## The volume per atom of HfNbO4 (P-4m2) as a function of biaxial strain in the (001) plane

The task is to find the biaxial strain in the (001) plane at which HfNbO4 (P-4m2) has a volume per atom of 10.93 Å³, to within 0.03 Å³. The calculations use PET-MAD-S 1.6 in UPET. Only the settings -2, -1, 0, +1 and +2 % are available for runs.

The first run, at 0 %, gives 10.76 Å³.

So far the result is too low. We know that stretching a crystal usually gives it more volume. This points to +1 % as the next setting, which gives 10.93 Å³. This falls within the tolerance. The search is complete after two runs.